## Which of the crystals of space group P-4m2 that contain nitrogen has the wanted lattice parameter a?

The question is which of 12 crystals of space group P-4m2 that contain nitrogen has a lattice parameter a of 4.01 Å, within 0.05 Å. It is answered by calculating the lattice parameter a of the candidates one by one, with LDA in SIESTA.

For all candidates, the mean atomic mass is known in advance. It is given in the table below.

| candidate | mean atomic mass (u) |
|---|---|
| Al2In4Sb4PN | 87 |
| B2AsN | 28 |
| B2PN | 17 |
| YGaN2 | 47 |
| Pt2NCl | 110 |
| LiAgPbN2 | 70 |
| Ga2PN | 46 |
| GaAlN2 | 31 |
| Ga4Sb3N | 82 |
| AlBN2 | 16 |
| LiCuPbN2 | 61 |
| Al2AsN | 36 |

In earlier results for crystals of space group P-4m2 that contain nitrogen, crystals with a higher mean atomic mass mostly showed a larger lattice parameter a. Candidates are therefore picked with this trend in mind.

First, AlBN2 is calculated, and a value of 2.78 Å is found.

The result lies below the target. For this reason Al2In4Sb4PN is taken next, as its mean atomic mass is higher (87 u). A value of 4.25 Å is obtained.

A straight line through the last two results puts the target at a mean atomic mass of about 75 u. Of the remaining candidates, LiAgPbN2 comes nearest, with 70 u, and gives 3.84 Å.

The next candidate is chosen with a straight line through the last two results, which meets the target at a mean atomic mass of about 77 u. This is closest to Ga4Sb3N (82 u), which gives 4.02 Å.

This result lies within the tolerance, and the search among the crystals is stopped here after four runs.